### Adjusting the mean nearest-neighbour distance of CuAg2Sn (Pm) by varying the strain along [010] under uniaxial stress

A search was made for the strain along [010] under uniaxial stress at which the mean nearest-neighbour distance of CuAg2Sn (Pm) equals 2.8440 Å to within 0.0006 Å, using PBE as implemented in VASP 6.6.1. Calculations are available only at 0, +1.2, +2.4 and +3.6 %, so the search is confined to these settings.

A first run at +1.2 % produces 2.8482 Å. Since the value exceeds the target and one run gives no indication of direction, the next calculation is placed at +3.6 %, yielding 2.8370 Å.

From the last two runs, a linear estimate puts the target at roughly +2.1 %. The closest setting that can be used is +2.4 %, where the value is 2.8439 Å. After three runs, the setting +2.4 % gives 2.8439 Å, which satisfies the target.